## Tuning the band gap of WMoSe2S2 (P3m1) through the pressure

The pressure is varied until the band gap of WMoSe2S2 (P3m1) lies within 0.01 eV of 0.61 eV. The band gap is obtained with PBE+D3(BJ) in VASP. Only the settings 0, 0.5, 1, 1.5 and 2 GPa are available for calculation.

A first calculation at 0 GPa gives 0.73 eV.

A value that is too high at the end of the range leaves only one direction open. This was the case for the first run. The next run used 1 GPa. The calculation gave 0.66 eV.

A linear estimate from the last two runs places the target near 1.71 GPa. The run at 1.5 GPa, the nearest available setting, gives 0.64 eV.

From a straight line through the last two results, the target lies at about 2.25 GPa. The next run is at 2 GPa and gives 0.61 eV.

This result matches the target of 0.61 eV within the tolerance. The search ends here, after four runs.